The question is which thickness of a film with (11-20) faces brings the minimum direct gap of LiGaS2 (P3m1) to 5.0 eV, within 0.1 eV. Calculations with PBE0@PBE in GPAW answer it. Before these calculations, each structure was relaxed with PBEsol. The available settings are 3.8, 7.6, 11.4 and 15.2 Å. No others can be run.

Run one is at 7.6 Å. It gives 3.9 eV. This undershoots the target. A second setting, 11.4 Å, tests the direction. The result is 3.5 eV.

The result moved away from the target. So the search turns to 3.8 Å, on the opposite side. The result is 5.1 eV. The value falls inside the tolerance. The search took three runs in all.

All runs appear below in the order in which they were made.

```
thickness (Å)  minimum direct gap (eV)
7.6                                3.9
11.4                               3.5
3.8                                5.1
```